The question is which of 10 crystals of space group P2 has a formation energy of -2.08 eV/atom, within 0.08 eV/atom. We calculate the formation energy with PBE in VASP 6.6.1, one candidate at a time.

From earlier calculations, we already know the mean nearest-neighbour distance of each candidate:

```
candidate   mean nearest-neighbour distance (Å)
SiGePbS6                                 2.2200
AlGa5SbAs5                               2.5051
TiNbVSi6                                 2.5313
AlCuMo2S8                                2.3362
Zr3WSi5Ge3                               2.6513
TiSiCO6                                  1.5144
HfSiGeSe6                                2.3590
HfSiGePbO8                               1.9024
ScTa2InO8                                1.9740
SnSiO4                                   1.7283
```

So for crystals of space group P2, the earlier results suggest a rule: when the mean nearest-neighbour distance is larger, the formation energy is mostly higher too. We use that to pick candidates.

First we calculate AlCuMo2S8. The result is -0.38 eV/atom.

The value is above the target, so we move to TiSiCO6, with its smaller mean nearest-neighbour distance of 1.5144 Å. It gives -2.20 eV/atom.

The value is below the target, so we move to HfSiGePbO8, with its larger mean nearest-neighbour distance of 1.9024 Å. It gives -2.02 eV/atom.

So this crystal is the match, and the search ends after three runs.